To find the pressure that brings the basal-plane product of resistivity and mean free path of Al3Ni2 (P-3m1) to 11.53 ×10⁻¹⁶ Ω m² (within 0.01 ×10⁻¹⁶ Ω m²), I ran a series of PBEsol calculations in the unnamed code. My runs are limited to 0, 2, 4 and 6 GPa, with nothing in between.

My first run was at 0 GPa, which gives 11.73 ×10⁻¹⁶ Ω m².

With the first run placed at one end of the range of settings and its result too high, all remaining candidates lie on a single side. Among them, 4 GPa comes next, and it gives 11.53 ×10⁻¹⁶ Ω m².

This is close enough to 11.53 ×10⁻¹⁶ Ω m², so no further runs were needed.